### Finding the biaxial strain in the (100) plane that gives KLiSnN2 (P-4m2) a chosen strain normal to the plane

We want the strain normal to the plane of KLiSnN2 (P-4m2) to come to -0.3 %, give or take 0.1 %, by changing the biaxial strain in the (100) plane. Each run is a calculation with PBEsol in SIESTA. Only the following settings are available for runs: -1, -0.5, +0.5 and +1 %.

Starting at +1 %, we find -0.5 %. Because a crystal that is stretched in a plane usually gets thinner across it, a result that is too low points toward -0.5 %. Running at -0.5 %, we obtain 0.3 %. A straight line through the last two runs reaches the target at about +0.62 %. The nearest available setting is +0.5 %, which gives -0.2 %. We have reached the target of -0.3 % within the tolerance, which ends the search.

The following table gathers each run mentioned above, arranged in the order in which it was made.

```
strain (%)  normal strain (%)
1                        -0.5
-0.5                      0.3
0.5                      -0.2
```